The question is at which pressure the density of TaVS5 (I4mm) reaches 3.023 g/cm³, within 0.006 g/cm³. It is answered by calculations with PBE in GPAW. At settings other than 0, 0.5, 1 and 2 GPa, no runs could be done.

A first run is made at 0 GPa. It gives 2.907 g/cm³. It is known that pressure raises the density. With the current value too low, the search therefore moves to 1 GPa, where the result is 2.963 g/cm³. Drawing a straight line through the two most recent results gives an estimate of about 2.07 GPa. At the nearest available setting, 2 GPa, the value is 3.020 g/cm³. The result therefore agrees with the target of 3.023 g/cm³ within the tolerance, and no further run is needed.